Adjustment of the strain normal to the plane of Ni6Cu2AuSn3 (Immm) by variation of the biaxial strain in the (100) plane

It is to be determined at which biaxial strain in the (100) plane a strain normal to the plane of -1.120 % ± 0.200 % is obtained for Ni6Cu2AuSn3 (Immm). MACE-MPA-0 calculations are run in MACE 0.3.16 for this. Runs can be performed at the following settings only: -2, -1, +1 and +2 %.

At -1 %, a value of 1.028 % is found in the first run. Because a crystal that is stretched in a plane usually gets thinner across it, a value that is too high indicates on which side the next setting should lie. The setting +2 % was taken and yielded -2.032 %.

A straight line through the last two runs reaches the target at about +1.1 %. The nearest available setting, +1 %, gives -1.023 %. This result is accepted, as it falls within the tolerance of the target. The search required three runs.